# Selecting among crystals of space group C222 by formation energy

Among 11 crystals of space group C222, one with a formation energy of −3.259 eV/atom, within 0.100 eV/atom, is sought. Calculations use PBEsol in VASP, one candidate per run.

For each candidate, the volume per atom is available from earlier calculations. The values are as follows.

| candidate | volume per atom (Å³) |
|---|---|
| ZrTi3O8 | 12.063 |
| HfTi3O8 | 11.957 |
| HfTa2Si6 | 14.749 |
| Hf2TiSi6 | 15.187 |
| HfV3Si4Ge4 | 14.169 |
| HfTi2WO8 | 12.355 |
| Pd2SiGe | 15.103 |
| Al8NiRhIr2 | 15.398 |
| AlGaInP3 | 21.871 |
| Zr3HfSi4Ge4 | 16.794 |
| Ga4CdNiBi4 | 24.013 |

The choice is guided by earlier results for crystals of space group C222: where the volume per atom is larger, the formation energy is mostly higher as well.

Starting with Ga4CdNiBi4, the calculated formation energy is 0.102 eV/atom.

The value is too high. HfV3Si4Ge4, whose volume per atom is smaller at 14.169 Å³, gives −0.381 eV/atom.

HfTi3O8 follows, chosen for its smaller volume per atom of 11.957 Å³. Result: −3.271 eV/atom.

That meets the target within the tolerance. This crystal is the one sought, and the search ends here.